# Finding the share of Cd replaced by Be at which CdSe (wurtzite) reaches a given maximum gap near the Fermi level

Consider CdSe (wurtzite). Calculations with PBEsol in GPAW with local orbitals are used to find the share of Cd replaced by Be at which its maximum gap near the Fermi level equals 0.58 eV, to within 0.01 eV. The crystal structures used here had been relaxed beforehand with another method, HSE06. We are restricted to the settings 0, 5.56, 12.5 and 25 %, and no other runs can be performed.

The first run, at 25 %, gives 0.74 eV. The value from the first run, made at an extreme setting, is too high. Because no setting lies further out on that side, the search must turn toward the others, and the next run, with 5.56 %, gives 0.59 eV. This is within the tolerance of the target, so the search ends here.